This search asks which of 8 crystals of three elements has a minimum direct gap of 0.92 eV, within 0.10 eV. We calculate the minimum direct gap with r2SCAN in VASP, one candidate at a time. A prior relaxation with PBE provides the crystal structures for these calculations. Below, we list the mean atomic mass that is already known for each candidate.

| candidate | structure | mean atomic mass (u) |
|---|---|---|
| TiNiSi | half-Heusler | 45 |
| TiSi2O6 | C222 | 22 |
| AlGa4As5 | Cm | 68 |
| Zn2SiO4 | I4/mmm | 32 |
| Ca2TeO | R-3m | 56 |
| CsNaF2 | R-3m | 48 |
| InHF2 | P4/mmm | 38 |
| CdPtF6 | R-3 | 53 |

Earlier results for crystals of three elements show that those with a higher mean atomic mass mostly have a smaller minimum direct gap. This guides the choice among the candidates. The first candidate is TiSi2O6, with a minimum direct gap of 4.63 eV. That is too high, so the next candidate has a higher mean atomic mass: CdPtF6, at 53 u. It gives 2.52 eV. Since the value is too high, we move to a higher mean atomic mass and calculate AlGa4As5 (68 u), which yields 0.93 eV. With this result inside the tolerance, the search is complete.